Among 12 films with (100) faces, we searched for one with an ionisation energy of 5.57 eV, within 0.10 eV, calculating one candidate at a time with VASP at the r2SCAN level. The band gap of each candidate is known from earlier calculations and is listed in the following table.

| candidate | crystal structure | film | band gap (eV) |
|---|---|---|---|
| Pb2SeS(100) | Pmn2_1 | 8.6 Å | 1.4 |
| Mg4HgTe5(100) | I-4 | 20.4 Å | 1.9 |
| Sr4CoCuN4(100) | C2/m | 12.4 Å | 0.2 |
| InTlTe2(100) | I4/mcm | 12.6 Å | 1.2 |
| SiSn(100) | Imm2 | 4.2 Å, H-capped | 2.1 |
| Sc2GaN3(100) | Cmc2_1 | 16.1 Å | 1.4 |
| Ca4P2O(100) | I4/mmm | 9.0 Å | 1.1 |
| Ga2In3P5(100) | C2 | 18.0 Å | 1.4 |
| Mg4ZnO5(100) | C2/m | 17.2 Å | 0.6 |
| Li2MgZrO4(100) | I-4m2 | 4.2 Å | 4.4 |
| Ag3PS4(100) | Pmn2_1 | 3.8 Å | 2.0 |
| KMgBi(100) | P4/nmm | 9.7 Å | 0.9 |

Among films with (100) faces, a larger band gap has mostly gone with a higher ionisation energy in earlier results, and the choice of candidates is guided by this.

The first candidate is Ag3PS4(100), with a calculated ionisation energy of 5.44 eV.

Being too low, this led us to a candidate with a larger band gap, namely SiSn(100) (2.1 eV), for which the calculation gives 5.07 eV.

The value for SiSn(100) departs further from the target, against the expected trend, so the band gap is evidently not the only factor. As the result is too low, Li2MgZrO4(100) was taken next because of its larger band gap, 4.4 eV, and it gives 5.54 eV.

With this result, the search has found the crystal it was looking for, after three runs.